This entry documents a search among 14 crystals of space group P3m1 for an elastic constant C12 of 124.6 GPa (tolerance 6.0 GPa), evaluating candidates individually with PET-OMat-S in UPET 0.3.1. The table below lists, for each candidate, the volume per atom obtained in earlier calculations.

```
candidate    volume per atom (Å³)
CdHgTeSe                    33.41
ZrTiWN3                     10.63
Si3Ge5Sn3C                  23.49
ZrHfCrN3                    10.80
Al2GaAs3                    23.63
VMoC                        11.77
Al3NiAg                     15.68
Si2Sn                       25.24
ZnSiN2                      10.78
InCo2Cu                     14.24
CoPdRuSi6                   14.71
ZnHgS2                      23.42
AlGaBAs3                    20.39
Co5Ni3SiGe3                 11.52
```

For crystals of space group P3m1, earlier results indicate that volume per atom and elastic constant C12 mostly move in opposite directions. Candidates with a larger volume per atom are therefore expected to have a lower elastic constant C12.

The first candidate is Si3Ge5Sn3C, with an elastic constant C12 of 35.1 GPa. Too low, so the search moves to a smaller volume per atom. InCo2Cu, with 14.24 Å³, gives 101.4 GPa. On a straight line through the last two points, the target corresponds to a volume per atom of approximately 11.00 Å³. The nearest remaining crystal, ZrHfCrN3 (10.80 Å³), gives 133.7 GPa. A straight line through the last two results puts the target at a volume per atom of about 11.77 Å³. Of the remaining candidates, VMoC comes nearest (11.77 Å³) and gives 124.4 GPa. The result is close enough to 124.6 GPa, so this is the crystal that was looked for. The search took four runs.